Searching crystals that contain zinc for a target minimum direct gap

Using HSE06+D3(BJ) in VASP 6.6.1, candidates from 10 crystals that contain zinc are calculated one after the other until one has a minimum direct gap within 0.100 eV of 2.307 eV. No relaxation was part of these runs. The structures had already been relaxed with r2SCAN.

Known mean atomic mass for all candidates:

```
candidate       structure  mean atomic mass (u)
MgZn5O6              C222                  37.3
ZnHgTeSe             P3m1                 118.1
MgZnO2               R-3m                  30.4
ZnGeN2               R-3m                  41.5
ZnSnO3                R32                  46.4
ZnCdO2               P3m1                  52.4
InGaZnO4              R3m                  44.8
NaZnAs       half-Heusler                  54.4
ZnHgTeS              P3m1                 106.4
Zn3Cd5Se4S4            Cm                  75.1
```

Within crystals that contain zinc, earlier results mostly pair a higher mean atomic mass with a smaller minimum direct gap. The selection follows this.

The search starts with Zn3Cd5Se4S4, whose minimum direct gap comes out at 1.799 eV.

The result lies below the target, so the search moves to a lower mean atomic mass. ZnCdO2, at 52.4 u, gives 1.472 eV.

ZnCdO2 moves the value away from the target, contrary to the rule of thumb. The mean atomic mass alone does not decide the outcome, so the search continues. With the value too low, MgZn5O6 comes next for its lower mean atomic mass of 37.3 u, and it gives 2.799 eV.

The linear estimate from the last two results is a mean atomic mass of about 42.9 u. Of the crystals left, ZnGeN2, at 41.5 u, is nearest, and it gives 2.358 eV.

Close enough to 2.307 eV. This crystal is the one, found after four runs.